### A search for a target mean nearest-neighbour distance of TaCo6W (P4/mmm) by adjusting the strain along [110] under uniaxial stress

The question here is which strain along [110] under uniaxial stress brings the mean nearest-neighbour distance of TaCo6W (P4/mmm) to 2.495 Å within 0.003 Å. It is answered with PBE calculations in VASP. At settings other than -3.6, -2.4, -1.2 and 0 %, no runs could be done.

Starting at -3.6 % gives a value of 2.463 Å.

Up to this point the value was too low. It is known that stretching a crystal usually moves its atoms apart, so the search moved to -2.4 % and obtained 2.494 Å.

This is within the tolerance, so the search ended after two runs.